We have 13 crystals of space group P-3m1 and want one with a longitudinal speed of sound of 9.0 km/s, give or take 0.2 km/s. Each candidate gets its own MACE-MPA-0 calculation in MACE 0.3.16. For each candidate, the table lists the mean atomic mass, which is known beforehand.

| candidate | mean atomic mass (u) |
|---|---|
| Ti4Nb2CN5 | 38.3 |
| Ag3I2Br | 109.6 |
| BaNa2S2 | 49.5 |
| LuScIn2O6 | 54.6 |
| TaVC | 81.3 |
| GaIn2SbAs2 | 95.2 |
| AlGaAg2O4 | 47.1 |
| Nb2VCN2 | 46.1 |
| Na3Bi2PS6 | 59.2 |
| Hf3C2N | 95.6 |
| Co2Cu | 60.5 |
| Pb6SeS5 | 123.5 |
| TiAl3Co2 | 41.1 |

In earlier results for crystals of space group P-3m1, candidates whose mean atomic mass is higher mostly have a longitudinal speed of sound that is lower. This guides which one the search tries.

For LuScIn2O6, the first candidate, the calculation returns 5.9 km/s.

Since the value lies below the target, we choose Ti4Nb2CN5 for its lower mean atomic mass, 38.3 u. Its result is 9.1 km/s.

The result meets the target of 9.0 km/s, so this crystal is the answer.